### Crystals of space group Imm2: selection by longitudinal speed of sound

For 15 crystals of space group Imm2, the question is which one reaches a longitudinal speed of sound of 2.65 km/s within 0.20 km/s. One candidate after another is calculated with SevenNet-0, using SevenNet.

Each candidate's volume per atom, from earlier calculations, appears in the table below.

| candidate | volume per atom (Å³) |
|---|---|
| AlGa3InN5 | 12.3 |
| In3SbAsP | 30.6 |
| In5AsP4 | 26.9 |
| Nb2PbS | 19.4 |
| VMo3Si4Ge4 | 14.3 |
| ZnHg2Te2S | 30.9 |
| MgHg2Te2S | 32.3 |
| YSc2In2N5 | 12.8 |
| TaNb5As2P4 | 16.8 |
| AlIn2SbAs2 | 29.6 |
| HfAu7Pt | 18.0 |
| Al4BSb2As3 | 23.3 |
| MgCo2O3 | 12.3 |
| SrCaRu2O6 | 12.2 |
| ZrHfW2Mo2 | 18.5 |

Guided by earlier results for crystals of space group Imm2, in which a larger volume per atom mostly came with a lower longitudinal speed of sound, the search picks its candidates accordingly.

The search starts with In5AsP4, whose longitudinal speed of sound is found to be 4.36 km/s. This is too high, so a crystal with a larger volume per atom comes next: MgHg2Te2S, whose volume per atom is 32.3 Å³. It gives 2.84 km/s. Since its value falls within the tolerance, this crystal is the one sought.